The task in this entry is to find, among 14 indium-doped crystals that contain germanium, one whose substitution energy is 1.63 eV within 0.07 eV. Each candidate is calculated separately with PBEsol in GPAW 26.7.0. The change in volume per atom of each candidate is known from earlier calculations and is listed below.

| candidate | crystal structure | defect | change in volume (%) |
|---|---|---|---|
| RuGe | P2_13 | In-doped, cell of 32 atoms | 1.8 |
| Ge7C | P3m1 | In-doped, cell of 32 atoms | 1.3 |
| SiGe4Sn3 | P3m1 | In-doped, cell of 32 atoms | 1.5 |
| CdGeP2 | I-42d | In-doped, cell of 32 atoms | 1.1 |
| Li2ZnGe | F-43m | In-doped, cell of 32 atoms | 4.1 |
| SiGe3Sn2 | P3m1 | In-doped, cell of 24 atoms | -0.2 |
| Sc2AgGeN4 | P-6m2 | In-doped, cell of 32 atoms | 0.9 |
| MnGeO3 | R-3 | In-doped, cell of 40 atoms | 1.0 |
| Si3Ge5 | Cm | In-doped, cell of 32 atoms | 1.7 |
| CoGe | P2_13 | In-doped, cell of 32 atoms | 1.7 |
| Co4Si3Ge | R3 | In-doped, cell of 32 atoms | 2.0 |
| Ge3SnSe8 | P-4 | In-doped, cell of 24 atoms | -1.6 |
| Ge3TeSeS | P3m1 | In-doped, cell of 24 atoms | 0.8 |
| Si7Ge9 | P3m1 | In-doped, cell of 48 atoms | 0.9 |

The choice is guided by a trend seen earlier for indium-doped crystals that contain germanium. Where the change in volume per atom is larger, the substitution energy is mostly higher as well.

For In-doped CoGe, the first candidate, the result is 1.13 eV. To bring the value up I take In-doped Co4Si3Ge, whose change in volume per atom of 2.0 % is larger. It yields 1.62 eV. This is the crystal I was looking for.